Screening crystals of two elements by volume per atom

The goal here is to find, among 14 crystals of two elements, one with a volume per atom of 15.9 Å³, within 0.9 Å³. Candidates were calculated one after another with PBE in VASP 6.6.1.

The table below gives the mean atomic mass of each candidate, which is known beforehand.

```
candidate  structure  mean atomic mass (u)
TiAl5         P6/mmm                    30
Al3N           Pm-3n                    24
LiBe4          P-43m                     9
ReB3            Pmm2                    55
Ru3B2          Pn-3m                    65
Sc3W        P6_3/mmc                    80
In3As         I4/mmm                   105
AlAs2           R-3m                    59
RbHg         WC type                   143
Al6N           P-3m1                    25
Pt3S2          P-3m1                   130
RuC2        I4_1/amd                    42
Nb3C          P6_3/m                    73
NbTe            Imm2                   110
```

The choice is guided by earlier results for crystals of two elements. In these, crystals with a higher mean atomic mass mostly also have a larger volume per atom. The first candidate is Ru3B2, whose volume per atom comes out at 13.2 Å³. That is too low, so a crystal with a higher mean atomic mass comes next: Nb3C, with a mean atomic mass of 73 u. It gives 15.2 Å³. So this is the crystal we were after, and no further candidates need checking.